For 9 crystals of space group P-42m, the density is calculated with PET-OMat-S in UPET, candidate by candidate, until one reaches 5.509 g/cm³ within 0.050 g/cm³.

Each candidate's mean atomic mass is available in advance and appears in the table below.

```
candidate  mean atomic mass (u)
Ga4Sb2AsP                  78.5
Mn3CuF8                    31.7
ZnIn2S4                    60.5
Al4Sb2AsP                  57.2
Ga4As2PN                   59.2
Al2GaInN4                  36.8
Ga2CoTe4                  101.3
Ga2FeTe4                  100.8
In4Sb2AsP                 101.1
```

In crystals of space group P-42m, the density is mostly higher when the mean atomic mass is higher, as earlier results show. The search uses this trend to pick candidates.

The first run, for Ga4As2PN, yields a density of 5.028 g/cm³.

The result lies below the target. Next is Ga4Sb2AsP, whose mean atomic mass of 78.5 u is higher, and the calculation gives 5.003 g/cm³.

For Ga4Sb2AsP, the result moved the wrong way. The mean atomic mass is therefore not the only factor, and the search continues. With the value too low, Ga2FeTe4 follows, with a higher mean atomic mass of 100.8 u. It yields 5.377 g/cm³.

Too low. The next candidate, Ga2CoTe4, has a higher mean atomic mass of 101.3 u and gives 5.476 g/cm³.

With this value inside the tolerance, the crystal is the one sought, and the workflow finishes after four runs.